### Search among crystals of space group R3 that contain oxygen for a wanted density

Which of 13 crystals of space group R3 that contain oxygen has a density of 5.51 g/cm³, within 0.10 g/cm³? To answer this, the density was calculated for one candidate at a time with PBEsol in VASP.

The table that follows gives the mean atomic mass of each candidate, known in advance.

| candidate | mean atomic mass (u) |
|---|---|
| NiPbBi2O6 | 77.98 |
| LaYSc2O6 | 41.37 |
| LuAl2InO6 | 43.97 |
| LiNb2AgO6 | 39.66 |
| TiAlBi2O6 | 58.88 |
| NaLiHfMoO6 | 40.04 |
| Li2V2Te3O3 | 54.66 |
| BaScAlB2O7 | 28.57 |
| VZn2BO6 | 28.85 |
| AlBiO3 | 56.79 |
| Sc3In3WO12 | 45.01 |
| In2CdGeO6 | 51.07 |
| Ti3WPb3O12 | 60.05 |

Earlier results for crystals of space group R3 that contain oxygen show that those with a higher mean atomic mass mostly have a higher density. This trend guided the choice of candidates.

1. The first candidate is TiAlBi2O6, with a calculated density of 8.43 g/cm³.
2. Too high. A crystal with a lower mean atomic mass is chosen, LiNb2AgO6 (39.66 u), and gives 5.76 g/cm³.
3. As the value is above the target, VZn2BO6 is chosen next for its lower mean atomic mass of 28.85 u, and it gives 5.01 g/cm³.

Based on the results so far and the rule guiding the search, the sought crystal should have a mean atomic mass between 28.85 u and 39.66 u. None of the untried candidates falls in this interval, so the search ended without a match after three runs. The closest result was that of LiNb2AgO6, at 5.76 g/cm³.